The task is to find, among 9 crystals of space group Cmm2, a crystal whose mean nearest-neighbour distance is 2.0635 Å. A deviation of 0.0300 Å is allowed. The calculations use PET-OMat-S in UPET, one crystal after another.

The mean atomic mass of each candidate is already known. It is listed below.

| candidate | mean atomic mass (u) |
|---|---|
| V2WO8 | 37.6 |
| V2MoO8 | 29.6 |
| Nb2MoO8 | 37.3 |
| TaNbW2Si8 | 72.2 |
| Hf2SiGeO8 | 48.8 |
| Ta2MoO8 | 53.3 |
| TaCuAg2Te2S2 | 97.4 |
| Si5GeC2 | 29.6 |
| Mg3Zn2BeCd2S8 | 43.4 |

What do earlier results tell us? For crystals of space group Cmm2, the mean nearest-neighbour distance is mostly larger when the mean atomic mass is higher. We pick candidates with this in mind.

We start with Mg3Zn2BeCd2S8. The result is 2.3544 Å. This is too high. So we pick a crystal with a lower mean atomic mass: Si5GeC2, with 29.6 u. It gives 2.0814 Å. This matches the target of 2.0635 Å, so this crystal is the answer.